### Screening crystals that contain sulfur for a target band gap

Among 12 crystals that contain sulfur, a crystal is sought whose band gap equals 3.602 eV to within 0.100 eV. Candidates are calculated one after the other with HSE06+D3(BJ) in VASP 6.6.1. The crystal structures used here had previously been relaxed with PBE. The known mean atomic masses of the candidates are listed in the table below.

```
candidate   structure  mean atomic mass (u)
Zn4SeS3           R3m                  54.6
CdHgSeS          P3m1                 106.0
SiGeSN2            Cm                  32.2
Zn8Te5Se2S         Pm                  84.4
Be2CdHgS4        P3m1                  57.4
NaAgS            Pnma                  54.3
CuInS2           P3m1                  60.6
Mg6Se5S          P3m1                  47.7
Cd2SeS           P3m1                  84.0
Mg6Te3SeS2      P-62m                  56.0
Cd6Se5S          P3m1                  91.8
Zn8TeSe2S5         Pm                  60.6
```

For crystals that contain sulfur, earlier results indicate that the band gap is mostly smaller where the mean atomic mass is higher. The choice of the next candidate follows this.

Starting with Cd6Se5S, the calculation gives a band gap of 1.536 eV. The result lies below the target. Moving to a lower mean atomic mass, the next candidate is NaAgS, at 54.3 u, and it gives 1.065 eV. For NaAgS, the result deviates further from the target, which the rule of thumb does not predict. Factors other than the mean atomic mass evidently contribute, and the search continues. As the value falls short of the target, the next candidate is chosen with a lower mean atomic mass. This is SiGeSN2 (32.2 u), which yields 4.219 eV. This is too high, so a crystal with a higher mean atomic mass is taken next: Mg6Se5S, whose mean atomic mass is 47.7 u. It gives 3.624 eV. The result matches the target of 3.602 eV, so this is the crystal that was looked for.